## Selecting from crystals of four elements by target minimum direct gap

Among 14 crystals of four elements, the task is to find a crystal whose minimum direct gap is 6.5 eV to within 0.2 eV. The minimum direct gap is calculated with HSE06+D3(BJ)-ATM, in the unnamed plane-wave code, candidate by candidate. Structures come from an earlier relaxation with PBE.

The mean atomic mass of each candidate is already known and is listed below.

```
candidate   structure  mean atomic mass (u)
InGaZnO4          R3m                  44.8
ZrTiN2O            Cc                  36.6
Y2ScGaN4         R-3m                  43.6
AlGaIn5N7         R3m                  54.9
K2LuAgCl6       Fm-3m                  57.4
AlGa4In3N8         Pm                  47.6
YAlGa2N4           Pm                  38.9
LaTaP2Cl2        R-3m                  75.5
ScAlGa2N4          Pm                  33.4
Na2MgC2O6         R-3                  17.3
ZnCdTeSe          R3m                  96.1
Ba2ScTaO6      P4/mmm                  59.7
CsCuAuCl3        Ama2                  83.3
NaLaZr2O6      P4/mmm                  44.0
```

Earlier results suggest that, within crystals of four elements, the minimum direct gap is mostly smaller where the mean atomic mass is higher. This informs the next choice.

The search starts with InGaZnO4, which gives 2.8 eV.

The result falls short, so a lower mean atomic mass is tried: Na2MgC2O6, at 17.3 u, gives 6.5 eV.

Close enough to 6.5 eV, so this crystal is the one looked for.